We search 10 crystals of space group R3 for a crystal with a Debye temperature of 543.12 K, accepting deviations up to 10.00 K. Each candidate is calculated separately with r2SCAN in the unnamed plane-wave code. The table below gives the known mean atomic mass of all candidates.

| candidate | mean atomic mass (u) |
|---|---|
| TaNbAg2O6 | 59 |
| Li2TaNbO6 | 38 |
| YScGa2O6 | 37 |
| ScAl2GaO6 | 26 |
| GaIn2BiO6 | 60 |
| MgHf2ZnO6 | 54 |
| ScGa3O6 | 35 |
| Mg2SiSnO6 | 29 |
| Sc2AlBiO6 | 42 |
| Gd3GaO6 | 64 |

Among crystals of space group R3, a higher mean atomic mass has in earlier results mostly gone together with a lower Debye temperature. The search uses this to decide which candidate to try. As the first candidate we take ScGa3O6. Its Debye temperature comes out at 616.89 K. The result is above the target, so we continue with Li2TaNbO6, a candidate with a higher mean atomic mass (38 u), and obtain 545.56 K. The crystal therefore matches the target within the tolerance and is the one the search was looking for.